For ScAlN2 (P3m1), we look for the strain along [0001] under uniaxial stress at which the band gap comes to 3.734 eV within 0.009 eV. All runs use LAK and are done in VASP. The geometries used here come from an earlier relaxation with r2SCAN. Runs can be done at -0.75, 0, +0.75 and +1.5 %, but not at any setting in between or beyond.

We start at +1.5 % and get 3.682 eV. Starting at one end of the range gave a value below what we want. From here the search can only go one way, so we try 0 %. The result is 3.798 eV. Drawing a straight line through the last two points puts the target near +0.83 %, so we run at +0.75 %, the closest setting available, and get 3.739 eV. This result is close enough, so no further runs are needed.